This section searches 10 films with (100) faces for an electron affinity of 4.8 eV within 0.1 eV. Each candidate is calculated in turn with LDA in VASP. Earlier calculations give the band gap of each candidate, as the following table lists.

```
candidate	crystal structure	film	band gap (eV)
Ga2S3(100)	Imm2	3.6 Å	2.6
ZrHfO4(100)	Pmmn	5.3 Å	2.4
Bi2Se3(100)	Pnma	5.8 Å	0.9
HfGeO4(100)	Cmmm	9.7 Å	0.8
GaAlP2(100)	P-4m2	13.4 Å	0.8
CO2(100)	P4_12_12	9.9 Å	4.3
ZrSi3O8(100)	Cmmm	8.9 Å	1.9
AlGa3O6(100)	–	12 Å, Al at the surface	2.7
SiGe2(100)	Pmn2_1	3.9 Å, H-capped	2.0
SnO2(100)	I4_1/amd	8.0 Å	1.6
```

The choice follows a trend from earlier results for films with (100) faces: where the band gap is larger, the electron affinity is mostly smaller. The first candidate is SiGe2(100), and its electron affinity comes out as 3.0 eV. We continue with GaAlP2(100), whose band gap is smaller at 0.8 eV, because the last result is too low. This yields 4.8 eV. This crystal is the one the search looks for, so it ends here.